Among 8 crystals that contain phosphorus, one with a band gap of 0.98 eV, within 0.05 eV, is sought. Calculations use MS2 in GPAW, for one candidate at a time. The crystal structures had been relaxed with PBE before these calculations. The mean atomic mass of each candidate is already known. The table lists it.

```json
[
  {"candidate": "GaAlP2", "structure": "R3m", "mean atomic mass (u)": 40},
  {"candidate": "Ga2AsP", "structure": "P-4m2", "mean atomic mass (u)": 61},
  {"candidate": "Ga2Tl2SbAsP2", "structure": "Pmm2", "mean atomic mass (u)": 101},
  {"candidate": "Ga2SbP", "structure": "P3m1", "mean atomic mass (u)": 73},
  {"candidate": "GaIn3P4", "structure": "Cm", "mean atomic mass (u)": 67},
  {"candidate": "Al2SbP", "structure": "P3m1", "mean atomic mass (u)": 52},
  {"candidate": "In2SbP", "structure": "P3m1", "mean atomic mass (u)": 96},
  {"candidate": "In8SbAsP6", "structure": "Cm", "mean atomic mass (u)": 81}
]
```

Earlier results for crystals that contain phosphorus show that those with a higher mean atomic mass mostly have a smaller band gap. This guides the choice of candidate. For Ga2SbP, the first candidate, the band gap is 0.00 eV. The value falls short of the target. A lower mean atomic mass is called for. GaAlP2 has 40 u and gives 1.97 eV. From the last two results, a linear estimate gives a mean atomic mass of about 57 u. Among the remaining crystals, Ga2AsP is nearest, at 61 u. The calculation gives 1.31 eV. The last two results suggest, on a straight line, a mean atomic mass of about 72 u. So GaIn3P4 comes next, with 67 u. It gives 0.90 eV. The search aimed at 0.98 eV. From the results and the guiding rule, the mean atomic mass of the wanted crystal should fall between 61 u and 67 u. No untried candidate lies there. The value for GaIn3P4, 0.90 eV, came closest. The search therefore ended without a result.